I look for a Young's modulus of 55.99 GPa, within 9.00 GPa, among 10 crystals of space group Amm2. The calculations are done with PET-OMAD-S in UPET 0.3.1, one crystal at a time.

The table below lists the volume per atom of every candidate, taken from earlier calculations.

| candidate | volume per atom (Å³) |
|---|---|
| TaNbB2 | 11.2 |
| Lu3In2Pt3Sn | 20.3 |
| HfTi3N2 | 12.8 |
| Cu8SbAs3 | 14.3 |
| TiVSi4 | 13.3 |
| GeSn4C3 | 18.7 |
| TaVSi4 | 13.6 |
| Si7Ge | 20.3 |
| Ca2GaSb | 26.9 |
| Hf2Ru3MoSi3 | 14.8 |

For crystals of space group Amm2, I know from earlier results that the Young's modulus mostly falls as the volume per atom rises. Where I need a lower Young's modulus, I pick a candidate whose volume per atom is larger. I start with Lu3In2Pt3Sn, whose Young's modulus comes out at 109.85 GPa. Too high, then. I move to Ca2GaSb, whose volume per atom is larger at 26.9 Å³, and get 58.53 GPa. This is near enough to 55.99 GPa, and I take this crystal as the one sought.